For NaTaO3 (Pnma), the uniaxial stress depends on strain along [001] under uniaxial stress. The aim is a value of -1.840 GPa, within 0.400 GPa. The calculations are done with PBE in VASP 6.6.1. The settings at which a calculation may be performed are restricted to -2, -1, +1 and +2 %.

The first result is 2.066 GPa. It comes from the run at +1 %. So far the result was too high. It is known that more stretching needs more tensile stress. That pointed to -1 % as the next setting. The run gave -2.095 GPa.

The result -2.095 GPa at -1 % is close enough to -1.840 GPa. It took two runs to get there. For exactly -1.840 GPa, interpolation between the runs gives about -0.88 %.